## Finding a crystal with a chosen ionisation energy among films that contain germanium

Among 11 films that contain germanium, we seek one whose ionisation energy equals 7.5 eV within 0.1 eV, evaluating the candidates one after another with PBE in GPAW.

Values of the band gap from earlier calculations are available for all candidates and appear in the table that follows.

\begin{tabular}{lrrr}
\hline
candidate & crystal structure & film & band gap (eV) \\
\hline
SiGe3(11-20) & P3m1 & 12.0 Å, H-capped & 0.89 \\
SiGe2(100) & I-4m2 & 4.0 Å, H-capped & 1.99 \\
Si3Ge2(100) & C2/m & 11.4 Å, H-capped & 1.06 \\
SiGeO4(010) & Cc & 8.9 Å & 4.03 \\
GeSnO4(010) & P2\_12\_12 & 10.2 Å & 1.35 \\
Si3GeO8(010) & Cmmm & 9.1 Å & 2.17 \\
Ge3Sn(11-20) & P3m1 & 8.4 Å, H-capped & 1.01 \\
SrMoGeO6(11-20) & P312 & 10.3 Å & 2.16 \\
Si6GeC(010) & Cm & 3.7 Å & 0.69 \\
Ge2BiSbTe5(010) & Cm & 9.2 Å & 0.00 \\
Mg2Ge(111) & antifluorite & 7.4 Å & 0.68 \\
\hline
\end{tabular}

The choice of candidates was guided by earlier results for films that contain germanium, in which a larger band gap mostly came with a higher ionisation energy.

We begin with SiGe2(100), which gives 5.0 eV. The result is below the target, so SiGeO4(010), with a larger band gap of 4.03 eV, is calculated next and gives 8.4 eV. Since the result lies above the target, we turn to a crystal with a smaller band gap, namely Si3GeO8(010) (2.17 eV), which yields 7.6 eV. Since this result lies within the tolerance, the crystal is the one sought, and no further candidates were needed.